The question is which of 14 tungsten-doped crystals that contain nitrogen has a change in volume per atom of 0.5 % within 0.1 %. To answer it, we calculate the change in volume per atom with PET-OMAD-S in UPET 0.3.1, taking the candidates one by one. Before starting, we list the distance to the site's neighbours of each candidate, which is known from earlier calculations.

| candidate | crystal structure | defect | mean distance to neighbours (Å) |
|---|---|---|---|
| NbMo3N4 | P-6m2 | W-doped, cell of 32 atoms | 2.14 |
| Hf2TiCN2 | I4mm | W-doped, cell of 30 atoms | 2.24 |
| TaNb2N3 | Amm2 | W-doped, cell of 30 atoms | 2.18 |
| Zr2NbC2N | P-3m1 | W-doped, cell of 24 atoms | 2.23 |
| Ta4Nb4CN3 | P3m1 | W-doped, cell of 48 atoms | 2.14 |
| ZrHfTiN3 | P3m1 | W-doped, cell of 24 atoms | 2.21 |
| NbMoN2 | P-6m2 | W-doped, cell of 32 atoms | 2.16 |
| VRuCN | P3m1 | W-doped, cell of 32 atoms | 2.07 |
| Hf2NbN3 | P-3m1 | W-doped, cell of 24 atoms | 2.21 |
| ZrHfCN | R3m | W-doped, cell of 28 atoms | 2.27 |
| Hf2InN | P6_3/mmc | W-doped, cell of 32 atoms | 2.22 |
| Ti4CN | Cmmm | W-doped, cell of 24 atoms | 2.09 |
| Zr3NbC2N2 | R-3m | W-doped, cell of 32 atoms | 2.23 |
| TiMoN2 | P-6m2 | W-doped, cell of 36 atoms | 2.11 |

Within tungsten-doped crystals that contain nitrogen, earlier results show that a smaller change in volume per atom is mostly found together with a larger distance to the site's neighbours, and we let this guide the choice.

We start with W-doped Hf2NbN3, whose change in volume per atom comes out as -0.6 %. Since the value is too low, the search turns to a smaller distance to the site's neighbours, choosing W-doped TiMoN2 (2.11 Å). It gives 0.5 %. That falls within the tolerance, so the search ends here with this crystal after two runs.